### The mean nearest-neighbour distance of WP (WC type) as a function of thickness of a film with (11-20) faces

The question for WP (WC type) is which thickness of a film with (11-20) faces puts its mean nearest-neighbour distance at 2.4075 Å, allowing 0.0009 Å either way. We find out with PBEsol calculations in GPAW. The settings available for the runs were 6.4, 8, 9.6 and 11.2 Å, and no others.

We start at 8 Å, which gives 2.4163 Å.
The value is above the target. With only one run we cannot tell which direction helps, so we try 9.6 Å as well, which gives 2.4222 Å.
That moved away from the target, so the next run is on the other side, at 6.4 Å, with 2.4072 Å.
That is close enough to the target of 2.4075 Å, and the search stops after three runs.

The runs discussed so far are summarised below in the order in which they were performed.

| thickness (Å) | mean nearest-neighbour distance (Å) |
|---|---|
| 8 | 2.4163 |
| 9.6 | 2.4222 |
| 6.4 | 2.4072 |